A search among crystals that contain hafnium for a chosen mean nearest-neighbour distance

The question was which of 15 crystals that contain hafnium has a mean nearest-neighbour distance of 1.8929 Å, within 0.0300 Å. The mean nearest-neighbour distance had to be calculated with CHGNet 0.3.0+D3(BJ) in the chgnet package for one candidate at a time. The mean atomic mass is already known for every candidate and is listed below:

```
candidate,structure,mean atomic mass (u)
HfGe3O8,P2/m,43.7
HfSn3Te8,P-3m1,129.6
HfSe2,P4_2/nmc,112.1
ZrHfSe4,P-4m2,97.6
HfBrN,Pmmn,90.8
ZrHf3S8,C2/m,73.6
HfSn3S8,P-3m1,65.9
HfTiO4,C2/m,48.4
ZrHfSi2O8,Pm,37.8
HfO2,Pca2_1,70.2
HfSe2,Pa-3,112.1
HfSiSe,P4/nmm,95.2
HfO2,P4_2/nmc,70.2
HfWO5,Cc,63.2
HfBr2F2,Cmmm,75.3
```

Earlier results for crystals that contain hafnium show that those with a higher mean atomic mass mostly have a larger mean nearest-neighbour distance. I used this to guide the choice of candidates.

I began with HfSn3Te8, whose mean nearest-neighbour distance came out as 2.9177 Å. That is too high, so I took a crystal with a lower mean atomic mass next: HfTiO4, with a mean atomic mass of 48.4 u. It gave 1.9085 Å. This is the crystal I was looking for, so the search ends here.